Task: find the strain along [11-20] under uniaxial stress at which ZnTe (wurtzite) has a density of 5.750 g/cm³, within 0.005 g/cm³. The runs use PBEsol in GPAW 26.7.0. The available settings are -2, -1, 0, +1 and +2 %, and no others.

First run: 0 %. Result: 5.776 g/cm³. So far the value is too high. Since stretching a crystal usually lowers its density, we move to +1 %. The result is 5.751 g/cm³. The value lies within the tolerance, so we stop.